For 9 films that contain phosphorus, a work function of 4.549 eV is sought, within 0.050 eV. One candidate at a time is calculated, using PBEsol in GPAW 26.7.0.

The mean nearest-neighbour distance of each candidate is known from earlier calculations. The values are listed below.

| candidate | crystal structure | film | mean nearest-neighbour distance (Å) |
|---|---|---|---|
| InB2P3(100) | Imm2 | 5.1 Å | 2.04 |
| Nb2AsP(100) | Pmm2 | 5.1 Å | 2.49 |
| InBP2(11-20) | P3m1 | 5.4 Å | 2.08 |
| TaNbAsP(010) | Imm2 | 6.8 Å | 2.50 |
| Zr4PN3(10-10) | – | 11 Å, P at the surface | 2.31 |
| Sr2Bi3P3(111) | – | 12 Å, P at the surface | 2.91 |
| AlBP2(100) | C2/m | 5.9 Å | 2.00 |
| SrPd2P2(100) | I4/mmm | 4.2 Å | 2.43 |
| Mo3PC2(10-10) | – | 8 Å, P at the surface | 2.17 |

Earlier results are available for films that contain phosphorus. They show that those with a larger mean nearest-neighbour distance mostly have a smaller work function, and the candidates are chosen accordingly.

The first candidate is Zr4PN3(10-10). Its work function comes out as 4.880 eV. The value is too high. The next candidate, Nb2AsP(100), has a larger mean nearest-neighbour distance (2.49 Å). For it, 4.552 eV is obtained. This is the crystal that was looked for, and the search ends.